Which of 11 crystals of space group Cmmm has a formation energy of -2.0049 eV/atom, to within 0.0800 eV/atom? To answer this, the formation energy is calculated with PBE in CP2K for one candidate at a time.

The mean nearest-neighbour distance of each candidate is known from earlier calculations and is listed below.

| candidate | mean nearest-neighbour distance (Å) |
|---|---|
| TaTeO | 2.3132 |
| TiNb | 2.8358 |
| ReW2O9 | 1.8893 |
| Al4CuIr | 2.5464 |
| HfNb3S8 | 2.4288 |
| Zr2HfSn3O9 | 2.1790 |
| TaW | 2.7839 |
| Ta2Se5 | 2.5155 |
| W2TeO9 | 1.9088 |
| V2GeO | 2.1405 |
| GeSnSe4 | 2.6425 |

The choice is guided by a trend in earlier results for crystals of space group Cmmm: those with a larger mean nearest-neighbour distance mostly show a higher formation energy.

The first candidate is W2TeO9, for which the formation energy comes out as -1.5489 eV/atom. This result is too high, so a crystal with a smaller mean nearest-neighbour distance is taken next: ReW2O9, with a mean nearest-neighbour distance of 1.8893 Å. It gives -2.0376 eV/atom. With this value, the crystal meets the target of -2.0049 eV/atom and the search is complete after two runs.